This search concerned the strain along [0001] under uniaxial stress needed for SiC (P3m1) to reach a band gap of 1.733 eV, within 0.005 eV. The band gap was calculated with RPBE, using ABINIT. The structures used here had previously been relaxed with PBEsol. Runs were possible at 0, +1, +2 and +3 % and at no intermediate or further settings.

A first run was made at +3 % and gave 1.694 eV. At the outermost setting the value was too low. This left the settings on one side only, and of these +1 % was taken next. It gave 1.770 eV.

A straight line through the last two runs reached the target at about +2.0 %. The nearest available setting was +2 %, which gave 1.734 eV. That value was close enough to 1.733 eV, and no further runs were made. In total the search took three runs.